# Target band gap of BeO (wurtzite): determination of the strain along [0001] under uniaxial stress

The strain along [0001] under uniaxial stress is sought at which BeO (wurtzite) has a band gap of 10.716 eV within 0.006 eV. Each run is a G0W0@LDA calculation in ABINIT 10.8.3. All calculations use structures relaxed earlier with PBEsol. Calculations are available only at -1.6, -0.8, 0, +0.8 and +1.6 %.

The first run, at 0 %, gives 10.703 eV. Since the result is too low and the direction is not yet known, a second run at −1.6 % follows, giving 10.753 eV. The target lies between the results at −1.6 % and 0 %, so the next run is at −0.8 %, between them. It gives 10.733 eV. The search ends without a match. Settings −0.8 % and 0 % are neighbours whose results bracket 10.716 eV, yet both fall outside the tolerance. Closest is 0 %, at 10.703 eV, and a straight line between the two results meets the target near −0.35 %.

The following table collects each run described, in chronological order.

| strain (%) | band gap (eV) |
|---|---|
| 0 | 10.703 |
| −1.6 | 10.753 |
| −0.8 | 10.733 |